**Searching crystals that contain niobium for a target formation energy**

Looking among 15 crystals that contain niobium for a formation energy of -0.6347 eV/atom within 0.1000 eV/atom. Formation energy is calculated for one candidate at a time, with PBEsol in VASP 6.6.1.

The candidates, with mean atomic mass as already known:

```
candidate     structure  mean atomic mass (u)
Nb3VC2N2            R3m                    48
BaCaZrNbO6         Amm2                    46
HfNb2CN2           C2/m                    67
NbV2Pt             Ama2                    97
Cs3TaNb2O9         P4mm                    61
NbCrRu4N6         P-3m1                    53
Hf3Ti2Nb2C7        Imm2                    64
LaNb2CuO7         I-4m2                    45
TaNb5C6            Pmm2                    60
KNbO3              Amm2                    36
HfTiNb4Mn2P4         Pm                    69
BaNbMnAs2         I-4m2                    87
Nb3W               P2/m                   116
NbPt4W6Mo            Pm                   173
TaNbWSi6           Fmm2                    70
```

The choice is guided by earlier results for crystals that contain niobium: where the mean atomic mass is higher, the formation energy is mostly higher.

LaNb2CuO7 first: -2.6363 eV/atom. The value lies below the target, and a candidate with a higher mean atomic mass is taken: Nb3W (116 u), which gives -0.0292 eV/atom. The last two results, joined by a straight line, reach the target at a mean atomic mass of approximately 100 u. The next candidate is therefore NbV2Pt (97 u), giving -0.4022 eV/atom. By a straight line through the last two points, the target lies near 85 u in mean atomic mass. BaNbMnAs2 (87 u) is nearest and gives -0.6552 eV/atom. Done: BaNbMnAs2 gives -0.6552 eV/atom, in four runs.